Here we search for the pressure that gives AsS (C2/c) a minimum direct gap of 2.272 eV, within 0.030 eV. Each run is a calculation with HSE06+D3(BJ) in VASP. The crystal structures themselves come from an earlier relaxation with rev-vdW-DF2, a separate method. One practical point before we go on: calculations can be done only at 0, 1.5, 3 and 4.5 GPa.

The first run, at 4.5 GPa, gives 1.726 eV. Here is what we know so far: the first run used the end of the range, and its value is too low. The remaining settings all lie on one side of it. Trying 3 GPa next, we get 1.836 eV. Since the last step helped but fell short, the next run goes further, to 1.5 GPa. It gives 1.992 eV. Following a straight line through the last two runs, the target should be at about −1.2 GPa. So we try 0 GPa, the nearest available setting, and get 2.264 eV. This falls within the tolerance, so the search is finished.